### Minimum direct gap as a selection criterion for crystals that contain selenium

Problem: from 12 crystals that contain selenium, find a crystal with a minimum direct gap of 2.094 eV (tolerance 0.070 eV). The minimum direct gap is computed with WC in Quantum ESPRESSO 7.5 for one candidate at a time. The structures used here come from an earlier relaxation with PBEsol. The mean atomic mass of each candidate is already known and listed below.

```
candidate      structure  mean atomic mass (u)
Hg3Pb3TeSe2S3       P31m                   134
Li2TaVSe6             R3                    72
Zn3CdSeS3            R3m                    60
CdPb4SeS4             Cm                   115
LiGeBSe4             I-4                    58
MgZnSe2              R3m                    62
LaCuSeO           P4/nmm                    74
Pb5Se2S3            R-3m                   129
Zn4TeSe2S          P-42m                    72
HgPb4SeS4             Cm                   124
Cs2SeBr6           Fm-3m                    92
Cd5HgSe3S3            Cm                    91
```

For crystals that contain selenium, earlier results suggest that a higher mean atomic mass usually comes with a smaller minimum direct gap, so the choice follows that trend. We start with MgZnSe2, which gives 1.526 eV. Since the value falls short of the target, we turn to a crystal with a lower mean atomic mass, LiGeBSe4 (58 u). Its result is 2.107 eV. Its result lies within the tolerance, so this is the crystal that was looked for.